For ScGaN2 (P3m1), we look for the biaxial strain in the (11-20) plane that gives a volume per atom of 12.64 Å³ within 0.04 Å³. The volume per atom is calculated with LDA, using CP2K. Runs can be done at 0, +1.5, +3 and +4.5 %, and at no other setting.

At 0 %, the first run gives 12.51 Å³. At this point the result is too low. It is known that stretching a crystal usually gives it more volume. Applying this, the next setting is +1.5 %, and the run gives 12.72 Å³. The search ends without a match. The target of 12.64 Å³ lies between the results for the neighbouring settings 0 % and +1.5 %, but neither result is within the tolerance. The closer of the two is +1.5 %, with 12.72 Å³. A straight line between the two results reaches the target at about +0.9 %.